Selecting, from crystals that contain gallium, a crystal of given Debye temperature

Which of 14 crystals that contain gallium has a Debye temperature of 193 K, within a tolerance of 20 K? To answer this, the Debye temperature of individual candidates is calculated in turn with PET-OMat-S in UPET. Previous calculations have established the volume per atom of each candidate. The table below presents these values.

| candidate | volume per atom (Å³) |
|---|---|
| GaCo3N (Pm-3m) | 10.53 |
| AlGa2Cd3As3Se3 (Cm) | 26.50 |
| YSc8AlGa2N12 (C2/m) | 11.33 |
| Ga2AgAsSe2 (I-4m2) | 25.24 |
| GaIn2Sb2As (Pmn2_1) | 31.89 |
| GaNi6Si2 (P-62m) | 11.30 |
| Sr2VGaO6 (P4/mmm) | 12.00 |
| Ga4SbAsP2 (Cm) | 23.68 |
| Li2AlGaO4 (Pmn2_1) | 10.64 |
| Sc2Al2GaN5 (Imm2) | 12.38 |
| Al2Ga3As2P3 (R3m) | 21.95 |
| GaIn2Sb3 (I-4m2) | 34.31 |
| Ga3Sn (Cm) | 23.09 |
| Zn3Ga3Sb2AsS3 (Cm) | 24.24 |

Among crystals that contain gallium, a larger volume per atom has generally been found to accompany a lower Debye temperature in earlier results. The selection of candidates is guided accordingly.

The search begins with Ga2AgAsSe2, for which the calculation gives 236 K. To lower the result, a candidate with a larger volume per atom is selected, namely AlGa2Cd3As3Se3 (26.50 Å³). It yields 249 K. With AlGa2Cd3As3Se3, the result diverged from the target in spite of the rule of thumb, which suggests that more than the volume per atom is involved. To lower the result, a candidate with a larger volume per atom is selected, namely GaIn2Sb2As (31.89 Å³). It yields 217 K. Since the result exceeds the target, the next candidate is chosen with a larger volume per atom. This is GaIn2Sb3, with a volume per atom of 34.31 Å³, and its calculation yields 194 K. With this result, the crystal sought has been found, the target of 193 K having been met after four runs.